**A target longitudinal speed of sound among crystals of space group Pmmm**

Candidates: 8 crystals of space group Pmmm. Target longitudinal speed of sound: 2.95 km/s, within 0.20 km/s. Method: PBEsol in GPAW, one candidate at a time. Earlier calculations supply the volume per atom for each candidate. The table below gives them.

```
candidate  volume per atom (Å³)
HfTa3C4                   11.26
Ti2ZnSi                   14.39
TaCoRhRu                  13.49
AlCu2Au                   13.70
CsSnI2Cl                  40.63
CsGeI2Cl                  36.16
KNaTaNbO6                 12.46
CsPbI2Cl                  42.16
```

The choice is guided by earlier results for crystals of space group Pmmm. There, a larger volume per atom usually means a lower longitudinal speed of sound.

The first candidate is HfTa3C4. Its longitudinal speed of sound comes out at 6.63 km/s.

That is too high. The next candidate has a larger volume per atom: CsGeI2Cl, at 36.16 Å³. It gives 2.86 km/s.

The result matches 2.95 km/s. This crystal is the answer.